To find a crystal with an ionisation energy of 6.5 eV within 0.1 eV among 17 films that contain tin, candidates are calculated one after another with LAK in VASP. Structural relaxation preceded these calculations and used r2SCAN. The following table collects the band gap of each candidate from earlier calculations.

```json
[
  {"candidate": "Sn4PbTe4Se(100)", "crystal structure": "I4/mmm", "film": "8.8 Å", "band gap (eV)": 0.63},
  {"candidate": "GeSnTeSe(11-20)", "crystal structure": "R3m", "film": "4.2 Å", "band gap (eV)": 1.07},
  {"candidate": "SnSiO4(010)", "crystal structure": "Cmmm", "film": "6.4 Å", "band gap (eV)": 2.48},
  {"candidate": "PtSnSe(001)", "crystal structure": "P2_13", "film": "12.7 Å", "band gap (eV)": 0.67},
  {"candidate": "SnO2(001)", "crystal structure": "Fd-3m", "film": "11.2 Å", "band gap (eV)": 1.65},
  {"candidate": "HfSnO4(100)", "crystal structure": "Cmmm", "film": "6.8 Å", "band gap (eV)": 2.39},
  {"candidate": "SnPbTeSe(100)", "crystal structure": "P4/nmm", "film": "6.6 Å", "band gap (eV)": 0.33},
  {"candidate": "SnSe(001)", "crystal structure": "rock salt", "film": "6.0 Å", "band gap (eV)": 1.39},
  {"candidate": "Si2Ge3Sn(100)", "crystal structure": "Pmn2_1", "film": "8.1 Å, H-capped", "band gap (eV)": 1.68},
  {"candidate": "SrSnTe2(001)", "crystal structure": "–", "film": "13 Å, Sn at the surface", "band gap (eV)": 0.90},
  {"candidate": "Ge2SnTe2Se(11-20)", "crystal structure": "P3m1", "film": "4.2 Å", "band gap (eV)": 1.06},
  {"candidate": "Si3Sn(11-20)", "crystal structure": "P3m1", "film": "8.0 Å, H-capped", "band gap (eV)": 1.98},
  {"candidate": "SnPbTe2(110)", "crystal structure": "P4/mmm", "film": "9.5 Å", "band gap (eV)": 0.38},
  {"candidate": "Ge2SnO6(001)", "crystal structure": "C2/c", "film": "5.3 Å", "band gap (eV)": 1.82},
  {"candidate": "SnSeS(110)", "crystal structure": "Imma", "film": "5.3 Å", "band gap (eV)": 1.47},
  {"candidate": "HfSnS4(110)", "crystal structure": "Imma", "film": "10.3 Å", "band gap (eV)": 1.61},
  {"candidate": "Sn2TeSe(11-20)", "crystal structure": "R-3m", "film": "4.3 Å", "band gap (eV)": 1.25}
]
```

Within films that contain tin, those with a larger band gap have mostly shown a higher ionisation energy in earlier results, and the selection follows this rule.

The search opens with HfSnO4(100), at 8.0 eV. This is too high, so a crystal with a smaller band gap is next: SnO2(001), with 1.65 eV. It gives 6.5 eV. SnO2(001) meets the target with 6.5 eV, after two runs.